## Finding the pressure that gives Si (P6_3/mmc) a chosen elastic constant C13

Which pressure gives Si (P6_3/mmc) an elastic constant C13 of 42.85 GPa, to within 1.00 GPa? PBEsol runs in Quantum ESPRESSO settle this. Runs are possible only at the following settings: 0, 2, 4 and 8 GPa.

The search starts at 0 GPa, which gives 38.79 GPa. The value from the first run, taken at an end of the range, is too low. This leaves the settings on one side only, and 2 GPa comes next, giving 46.14 GPa. Result: no setting qualifies. The neighbours 0 GPa and 2 GPa bracket 42.85 GPa without reaching the tolerance. 2 GPa is nearer, with 46.14 GPa. On a straight line between them, 42.85 GPa is reached at about 1.1 GPa.